This brief records a search among 9 crystals of space group R3 that contain oxygen for a band gap of 2.943 eV (tolerance 0.100 eV). Each candidate is calculated in turn with VASP at the LDA level.

Previous calculations give the following volumes per atom for the candidates.

```
candidate  volume per atom (Å³)
Ru2SnPbO6                 11.01
MgZnSi2O6                  8.71
GaIn3O6                   11.62
HfTiFe2O6                  9.91
GaIn2BiO6                 12.24
Ag2BiSbO6                 13.40
Ag2BiAsO6                 12.71
ScIn3O6                   12.16
AlGa2InO6                  9.81
```

The selection is guided by a trend seen in earlier results for crystals of space group R3 that contain oxygen: those with a larger volume per atom tend to have a smaller band gap. Calculation begins with MgZnSi2O6, which gives 4.837 eV. The value lies above the target. Moving to a larger volume per atom, the next choice is HfTiFe2O6 (volume per atom: 9.91 Å³), with the result 0.000 eV. Since the value falls short of the target, the next candidate has a smaller volume per atom. This is AlGa2InO6 (9.81 Å³), which yields 2.882 eV. With this result inside the tolerance, the crystal is identified and the search stops.